### Finding the biaxial strain in the (10-10) plane that gives ZnSiN2 (P3m1) a wanted phonon-limited hole mobility at 300 K in the strained plane

Question: at what biaxial strain in the (10-10) plane is the phonon-limited hole mobility at 300 K in the strained plane of ZnSiN2 (P3m1) equal to 19.10 cm²/(V s), within 0.60 cm²/(V s)? Method: PBEsol calculations with Quantum ESPRESSO. For the mobility, the bands were fitted to HSE06 in VASP, and the electron–phonon couplings come from a GGA in Quantum ESPRESSO. Keep in mind that runs can be done at -1, 0, +1 and +2 % and nowhere in between.

At 0 %, the first result is 24.53 cm²/(V s). We are too high, and a single run says nothing about the direction. So we also run at −1 %, which gives 46.34 cm²/(V s). That step went the wrong way, so we try +2 %, on the other side. It gives 18.00 cm²/(V s). Now the target is enclosed by the runs at 0 % and +2 %. Between them we pick +1 %, which gives 19.51 cm²/(V s). This meets the target within the tolerance, and the search ends.